The target is a mean nearest-neighbour distance of 2.582 Å, within 0.030 Å. There are 12 crystals of space group Pmm2 to choose from. Candidates are calculated one by one, using PET-OMat-S in UPET. The mean atomic mass is already available for all candidates. The table gives it.

| candidate | mean atomic mass (u) |
|---|---|
| Na2PC2N | 19.2 |
| In2Au2SbAs2P | 115.8 |
| Cu12Sn3Sb | 77.5 |
| Nb3AlNiMo3 | 81.5 |
| AlCu3 | 54.4 |
| ZrTiPb2O6 | 64.9 |
| Ti2TaMoSi4 | 60.6 |
| Co7W | 74.5 |
| In12CuAg2Au | 115.9 |
| ZnAg2Au | 119.5 |
| HfTaNb2N4 | 75.2 |
| CuPtW2 | 156.6 |

Earlier results cover crystals of space group Pmm2. In them, the mean nearest-neighbour distance is mostly larger where the mean atomic mass is higher. This helps decide which candidate to try.

The search begins with Ti2TaMoSi4. The mean nearest-neighbour distance is 2.621 Å. The result is above the target. A crystal with a lower mean atomic mass is needed. AlCu3 has a mean atomic mass of 54.4 u, and it gives 2.562 Å. The search ends here. This crystal is the one sought.